At what biaxial strain in the (100) plane does Bi4Te3S3 (Cm) have an effective hole mass of 0.43 mₑ, within 0.01 mₑ? LDA runs in SIESTA are used to find out. Structures come from an earlier relaxation with PBE+D3(BJ). At 0, +0.8, +1.6 and +2.4 % a run is possible, and at no other setting.

A first calculation at 0 % returns 0.34 mₑ. Run one took an extreme setting and fell short. Settings on one side are all that is left. Trying +1.6 % gives 0.43 mₑ. Close enough to 0.43 mₑ. The search stops after two runs.